# Finding the biaxial strain in the (010) plane that gives Ge2Bi2Te5 (Cm) a wanted minimum direct gap

Calculations with PBE in GPAW 26.7.0 are used to determine the biaxial strain in the (010) plane at which the minimum direct gap of Ge2Bi2Te5 (Cm) comes to 0.448 eV, within a tolerance of 0.005 eV. A run is possible at each of 0, +1, +2 and +3 %, and these are the only settings we can use.

Starting at 0 %, we obtain 0.367 eV. With the first setting at the end of the range giving a value that is too low, there is only one direction left in which to look. The search therefore continues with +2 %, which yields 0.445 eV. This lies within the tolerance of the target, so the search ends here.